Finding a match for a specified density among crystals that contain tantalum

We searched among 9 crystals that contain tantalum for one with a density of 12.47 g/cm³, within 0.20 g/cm³, calculating the density with LDA in SIESTA 5.4.2 for one candidate at a time.

As a guide to the search, the table below lists the mean atomic mass of each candidate, which is already known.

```
candidate           mean atomic mass (u)
ZrTa2MoSi2 (Fmm2)                 100.87
Ta2NbWO8 (Pmmm)                    63.89
TaRu2W (Pmmm)                     141.73
TaNbBr2N2 (P3m1)                   76.95
Ta2WMoSi8 (Cmm2)                   72.20
Ba3CaTa2O9 (P-3m1)                 63.86
Ta3NbSiC3 (Immm)                   87.48
HfTa2NbC4 (Cm)                     85.17
Ta6WGe7 (C2/m)                    127.00
```

For crystals that contain tantalum, a higher mean atomic mass has mostly been found alongside a higher density in earlier results, which informed the order in which candidates were examined.

The search started with Ta2NbWO8, whose density comes out as 9.44 g/cm³. This is below the target, so we turned to a crystal with a higher mean atomic mass, namely ZrTa2MoSi2 (100.87 u), which gives 10.63 g/cm³. As the value lies below the target, the search continued with Ta6WGe7, which has a higher mean atomic mass of 127.00 u and gives 12.42 g/cm³. Its value matches the target of 12.47 g/cm³ within the tolerance, so this is the crystal that was sought.